ScInN2 (C2): the share of In replaced by Ga is sought at which the mean nearest-neighbour distance equals 2.133 Å within 0.006 Å. Runs use PET-OMat-S+D3(BJ) in UPET 0.3.1. Runs are available only at 0, 33.3, 66.7 and 100 %.

The search begins at 33.3 %, with a result of 2.209 Å. This is above the target. To find which way to go, a second run follows at 0 %. It gives 2.251 Å. A straight line through the last two runs reaches the target at about 94 %. The nearest available setting, 100 %, gives 2.131 Å. This is within tolerance. The search ends.

The following table lists each of the runs above in the order in which they were carried out.

| share replaced (%) | mean nearest-neighbour distance (Å) |
|---|---|
| 33.3 | 2.209 |
| 0 | 2.251 |
| 100 | 2.131 |